### Finding the strain along [11-20] under uniaxial stress that gives GaIn3As3P (R3m) a target volume per atom

At which strain along [11-20] under uniaxial stress does the volume per atom of GaIn3As3P (R3m) reach 26.45 Å³, within 0.03 Å³? Calculations with PBEsol in Quantum ESPRESSO answer this. Calculations are available only at the following settings: -3, -1.5, 0, +1.5 and +3 %.

The first run, at 0 %, gives 26.14 Å³. The value so far is too low. Since stretching a crystal usually gives it more volume, the next run moves to +1.5 %, which gives 26.30 Å³.

Drawing a straight line through the last two results puts the target near +2.9 %. At the nearest setting, +3 %, the result is 26.45 Å³. Here the result meets the tolerance, and the search ends.